I sought, among 9 crystals with the spinel structure that contain oxygen, a crystal with an elastic constant C11 of 291.09 GPa within 7.00 GPa. The elastic constant C11 was computed with PBEsol in Quantum ESPRESSO 7.5, one candidate at a time. The table below gives the volume per atom for each candidate, as obtained in earlier calculations.

```
candidate	volume per atom (Å³)
Sc2CdO4	12.84
Li2MoO4	10.55
Ag2WO4	14.24
Sc2ZnO4	11.73
MgRh2O4	11.11
MgIr2O4	11.55
MgAl2O4	9.53
ZnAl2O4	9.48
Rb2MoO4	19.20
```

For crystals with the spinel structure that contain oxygen, previous results indicate that the elastic constant C11 is mostly lower when the volume per atom is larger. This tells me which candidate to take next. I began with Rb2MoO4, for which the elastic constant C11 comes out as 77.06 GPa. Since the value falls short of the target, the next candidate should have a smaller volume per atom. I chose MgRh2O4 (11.11 Å³) and obtained 236.74 GPa. Too low. The next choice is therefore ZnAl2O4, with a smaller volume per atom of 9.48 Å³. Its result is 291.49 GPa. The search is over: this is the crystal that meets the target of 291.09 GPa.